# Picking, from crystals that contain aluminium, a crystal with a chosen band gap

Problem: which of 10 crystals that contain aluminium has a band gap of 5.0 eV, within 0.2 eV? The band gap is calculated for one candidate at a time with PBE0@PBE in GPAW. Structural relaxation was not part of these runs: it had been done before with PBEsol.

The mean atomic mass of each candidate is already known and listed below.

| candidate | structure | mean atomic mass (u) |
|---|---|---|
| AlInAs2 | I-42d | 72.9 |
| Al6Sb3AsP2 | Cm | 55.3 |
| Al3GaAs2P2 | P-4m2 | 45.3 |
| InAlSb2 | Cm | 96.3 |
| Al2GaN3 | P-3m1 | 27.6 |
| Al2GaInO6 | R3 | 33.5 |
| Al4N3F3 | C2 | 20.7 |
| AlAsO4 | P3_121 | 27.7 |
| AlSb | zinc blende | 74.4 |
| AlGaInSb2P | C222_1 | 81.0 |

Here we rely on earlier results for crystals that contain aluminium, in which a higher mean atomic mass mostly goes together with a smaller band gap.

1. For Al6Sb3AsP2, the first candidate, the result is 1.8 eV.
2. Too low, then. Next is Al4N3F3, whose mean atomic mass of 20.7 u is lower, and it yields 5.1 eV.

Since this crystal meets the target, the search is complete after two runs.